Here we look for a crystal among 10 crystals that contain platinum with a net spin moment per atom of 1.011 μB, within 0.040 μB, calculating the net spin moment per atom with BEEF-vdW in VASP 6.6.1 candidate by candidate.

For each candidate, the volume per atom is known from earlier calculations:

```
candidate,structure,volume per atom (Å³)
MnFe2Pt5,I4/mmm,15.00
Ni2Pt,CdI2 type,13.03
FeCoPtMo,P4/nmm,13.67
Al7Co5Pt2,P2/m,12.63
CoPt3,Cu3Au type,14.92
Fe2PdPt5,I4/mmm,15.16
Al7Co4NiPt2,Pm,12.73
Fe2NiPt5,I4/mmm,14.64
Fe2CoPt5,I4/mmm,14.62
Al7CoNi4Pt2,Pm,12.90
```

Among crystals that contain platinum, a larger volume per atom has mostly gone with a larger net spin moment per atom in earlier results. That is a useful guide for picking the next candidate.

The first crystal calculated is Ni2Pt. Its net spin moment per atom is 0.537 μB.

That is below the target. Next comes FeCoPtMo, with a larger volume per atom of 13.67 Å³, and it gives 1.004 μB.

That is close enough to 1.011 μB, which makes this the crystal the search was after.